**Screening films with (11-20) faces by electron affinity**

Among 15 films with (11-20) faces, find one with an electron affinity of 2.735 eV to within 0.080 eV. Each candidate needs its own LDA calculation in SIESTA. The calculations used structures already relaxed with a different method, PBE. The table shows the band gap for every candidate, taken from earlier calculations.

```
candidate	crystal structure	film	band gap (eV)
AlInCu2Se4(11-20)	P-3m1	3.9 Å	1.99
SnPbSeS(11-20)	R3m	8.5 Å	1.00
Al2InSb3(11-20)	P3m1	9.0 Å	0.85
AlP(11-20)	wurtzite	3.9 Å	2.13
GaIn2As3(11-20)	P3m1	4.3 Å	1.55
Al2InSb2As(11-20)	P3m1	6.6 Å	0.28
Al4C3(11-20)	R-3m	8.4 Å	0.93
Zn2SeS(11-20)	–	8 Å, S at the surface	2.28
Al2InP2N(11-20)	P3m1	7.5 Å	1.15
ScInO3(11-20)	R3c	5.5 Å	1.85
ZnGeN2(11-20)	R3m	8.1 Å	0.39
KCaCO3F(11-20)	P-6m2	12.9 Å	4.03
In3As2P(11-20)	P3m1	8.6 Å	0.92
Al2InN3(11-20)	P3m1	9.8 Å	1.19
LiTaO3(11-20)	R3c	5.2 Å	3.71
```

Earlier results for films with (11-20) faces show a pattern. Those with a larger band gap mostly have a smaller electron affinity. This guides our choice.

1. First up is Al2InN3(11-20), with a result of 4.263 eV.
2. A larger band gap should bring the value down. So we try LiTaO3(11-20), at 3.71 eV. The result is 2.791 eV.

This is the crystal we were looking for.